### Matching a target band gap within crystals that contain aluminium

Among 10 crystals that contain aluminium, I want one whose band gap is 3.98 eV, within 0.10 eV. I run r2SCAN in VASP, one candidate after another. I relaxed all crystal structures with PBEsol before these calculations.

Each candidate with its known mean atomic mass:

```
candidate   structure  mean atomic mass (u)
AlCu2Ru         F-43m                 63.79
ScAl3Ga2N6       P3m1                 29.12
InAlN2            R3m                 42.45
Al5Rh            R-3c                 39.64
GaAlN2          P-6m2                 31.18
AlGa2InP3N         Pm                 48.52
Al2GaBN4         P3m1                 23.82
Al2In2AsN5        R3m                 42.86
Al2CoNi          Pmma                 42.90
AlBP2             R3m                 24.93
```

Among crystals that contain aluminium, a higher mean atomic mass has mostly gone with a smaller band gap in earlier results. This guides my choice. I begin with ScAl3Ga2N6 and get a band gap of 3.20 eV. Below target. The next choice is Al2GaBN4, with a lower mean atomic mass of 23.82 u, giving 4.00 eV. This crystal fits, which ends the search.